Finding the biaxial strain in the (111) plane at which ZrCu (CsCl type) reaches a target volume per atom

For ZrCu (CsCl type), the aim is to find the biaxial strain in the (111) plane at which the volume per atom comes to 18.082 Å³, within 0.050 Å³, using PBE calculations in VASP. Within this work, runs are possible at -3, -1.5, 0, +1.5 and +3 % and at no other settings.

Starting at 0 %, the calculation gives 17.521 Å³. It is known that stretching a crystal usually gives it more volume. With the present value too low, the next run therefore uses +1.5 %, which yields 17.800 Å³. Drawing a straight line through the last two results puts the target at about +3.0 %, so the next run is at +3 %, the nearest setting available. It gives 18.105 Å³. Here the tolerance is met, and the search stops after three runs in total.